### The minimum direct gap of crystals that contain phosphorus: finding a suitable crystal

Our task is to find, among 9 crystals that contain phosphorus, a crystal whose minimum direct gap equals 0.366 eV within 0.090 eV. Calculations with PBE in SIESTA 5.4.2 are carried out for one candidate at a time.

The volume per atom of each candidate is known from earlier calculations and is listed in the following table.

| candidate | structure | volume per atom (Å³) |
|---|---|---|
| MnP4 | P-1 | 14.83 |
| Al3GaSb3P | Cm | 27.92 |
| Al5SbP4 | Imm2 | 22.75 |
| Al2GaIn4P7 | R3m | 24.37 |
| BP | wurtzite | 12.02 |
| AlP | wurtzite | 21.16 |
| Mg3P2 | Pn-3m | 22.45 |
| LiPF6 | R-3 | 11.45 |
| Al5AsP4 | Imm2 | 21.59 |

The choice is guided by a tendency seen in earlier results for crystals that contain phosphorus: a larger volume per atom mostly goes with a smaller minimum direct gap. For MnP4, the first candidate, the minimum direct gap is found to be 0.532 eV. The value lies above the target, which points to a crystal with a larger volume per atom. For AlP, with 21.16 Å³, the result is 2.338 eV. The rule of thumb fails for AlP, whose result lies further from the target. Other factors besides the volume per atom must play a part. We continue the search. As the result is too high, we proceed to Al3GaSb3P, whose volume per atom of 27.92 Å³ is larger. The calculation gives 0.340 eV. The result matches the target of 0.366 eV within the tolerance, so this is the crystal we were looking for.